Here's a search through 10 crystals that contain carbon for a mean nearest-neighbour distance of 1.8909 Å (tolerance 0.0200 Å). Each mean nearest-neighbour distance is a PW91 calculation in Quantum ESPRESSO 7.5, done one candidate at a time.

The mean atomic mass is already known for every candidate:

```
candidate  structure  mean atomic mass (u)
ZrC        rock salt                    52
ZrTiC2        P4/mmm                    41
SiC         wurtzite                    20
SiC          WC type                    20
SiC           P6_3mc                    20
Zr2HfCN2       P-3m1                    67
NbC        NiAs type                    52
ZrTaC2         P-6m2                    74
Ti4C3N         Pm-3m                    30
HfTaCN        P4/mmm                    96
```

The earlier results for crystals that contain carbon point to a trend: a higher mean atomic mass mostly goes along with a larger mean nearest-neighbour distance. That's what guides the choice here.

1. The first candidate is ZrC, and its mean nearest-neighbour distance comes out at 2.3543 Å.
2. Too high. Moving to a lower mean atomic mass, the next candidate is SiC (wurtzite) (20 u), which gives 1.8939 Å.

This crystal fits 1.8909 Å, which means the search is over after two runs.